A target ionisation energy among films that contain indium

Task: among 13 films that contain indium, find one whose ionisation energy is 5.790 eV, within 0.070 eV. The ionisation energy comes from r2SCAN+rVV10 calculations in VASP, done one at a time. The structures were relaxed with a different method, PBE, before these calculations. The band gap of each candidate is known from earlier calculations:

| candidate | crystal structure | film | band gap (eV) |
|---|---|---|---|
| InP(10-10) | wurtzite | 14.6 Å | 1.2 |
| InAlSb2(11-20) | R3m | 11.4 Å | 0.8 |
| In3SbP2(100) | Imm2 | 8.7 Å | 1.3 |
| InN(110) | zinc blende | 14.3 Å | 0.4 |
| Y2Sc2InN5(110) | I4/mmm | 9.5 Å | 0.7 |
| LiInSe2(010) | Pna2_1 | 8.6 Å | 2.2 |
| GaInSb2(11-20) | P3m1 | 9.1 Å | 1.1 |
| Al4InAs2P3(11-20) | R3m | 8.0 Å | 1.6 |
| In2S3(0001) | R-3c | 11.9 Å | 1.2 |
| In2Se3(110) | Imm2 | 7.7 Å | 1.8 |
| In2O3(0001) | R-3c | 12.3 Å | 1.7 |
| AlIn3P4(010) | Cm | 4.1 Å | 2.2 |
| InSb(11-20) | wurtzite | 11.7 Å | 0.9 |

For films that contain indium, earlier results show that the ionisation energy is mostly higher where the band gap is larger. This helps in choosing which candidate to try.

The first candidate is InSb(11-20). Its ionisation energy comes out as 4.921 eV. The value lies below the target, so the next candidate needs a larger band gap. Al4InAs2P3(11-20), with 1.6 eV, gives 5.776 eV. This is the crystal the search was aiming for.